# Searching crystals of space group Pmn2_1 that contain nickel for a crystal with the mean nearest-neighbour distance I need

Here 13 crystals of space group Pmn2_1 that contain nickel are screened for a mean nearest-neighbour distance of 2.6048 Å, with a tolerance of 0.0300 Å, by calculating one candidate after the other with PBEsol in VASP.

Each candidate comes with a known mean atomic mass, listed here.

| candidate | mean atomic mass (u) |
|---|---|
| TiAl2Ni | 40 |
| NiAg2Sn | 98 |
| InNi2Bi | 110 |
| Ti2Ni2SiGe | 52 |
| Fe3NiB4 | 34 |
| NiPtSi2 | 77 |
| MnFeNi2P2 | 48 |
| NiIrGe | 108 |
| NiPdB2 | 47 |
| NiRuSiGe | 65 |
| NiIrSi2 | 77 |
| Ti2Ni2SiSn | 60 |
| NiIrSiGe | 88 |

The choice of candidates is guided by earlier results for crystals of space group Pmn2_1 that contain nickel, in which a higher mean atomic mass has mostly gone together with a larger mean nearest-neighbour distance.

1. The first candidate is NiIrSi2, and its mean nearest-neighbour distance comes out at 2.3468 Å.
2. Being too low, this calls for a candidate with a mean atomic mass that is higher. NiIrGe, at 108 u, gives 2.4297 Å.
3. That is too low, so the next candidate should have a mean atomic mass that is higher: InNi2Bi, with 110 u. It gives 2.6023 Å.

This crystal fits the requirement, so no further candidates need to be checked.